# A worked example: biaxial strain in the (001) plane and the density of MnFe2Ni5Pd4 (Pmm2)

Our question: at what biaxial strain in the (001) plane does the density of MnFe2Ni5Pd4 (Pmm2) reach 9.43 g/cm³, within 0.02 g/cm³? We answer it with PET-OMat-S calculations in UPET. The answer must come from the settings we can actually run. Those are -2, -1, 0, +1 and +2 %, and only those.

The first run is at 0 %. It gives 9.58 g/cm³.
So far the value is too high. Since stretching a crystal usually lowers its density, the search moves to +1 %. That run gives 9.50 g/cm³.
A linear estimate from the last two runs puts the target near +1.9 %. We take the closest setting we have, +2 %. The result is 9.43 g/cm³.
That meets the tolerance. No further runs are needed.